The aim of this numerical experiment is to find, among 13 crystals of space group P3m1, one whose maximum zone-centre phonon frequency without LO shift is 497.11 cm⁻¹ within 20.00 cm⁻¹. The maximum zone-centre phonon frequency without LO shift is calculated with PBE in the unnamed plane-wave code, one candidate at a time. The starting point is the bulk modulus of the candidates, taken from earlier calculations and given in the following table.

```
candidate   bulk modulus (GPa)
Si7Ge5                   76.51
Zn3Cd3Se5S               50.60
Be2CdHgS4                63.41
Ge2Sn3C                  55.78
GaInAs2N4               108.72
Si3SnC2                 103.05
Ge11C                    65.82
Mg3ZnHg2S6               54.81
AlGaBAs3                 74.95
SiGe11                   61.15
ScAl3Ga2N6              173.58
ZnCd5SeS5                52.90
Ge11Sn                   56.25
```

The choice of candidate follows a trend seen in earlier results for crystals of space group P3m1: where the bulk modulus is higher, the maximum zone-centre phonon frequency without LO shift is mostly higher as well. The search starts with ScAl3Ga2N6, whose maximum zone-centre phonon frequency without LO shift is calculated to be 790.11 cm⁻¹. The result is above the target, so we continue with GaInAs2N4, a candidate with a lower bulk modulus (108.72 GPa), and obtain 588.23 cm⁻¹. From the last two results on a straight line, the target lies at about 79.44 GPa in bulk modulus. The run on Si7Ge5 (76.51 GPa) gives 481.47 cm⁻¹. This lies within the tolerance around the target of 497.11 cm⁻¹, so this crystal is the one sought, found after three runs.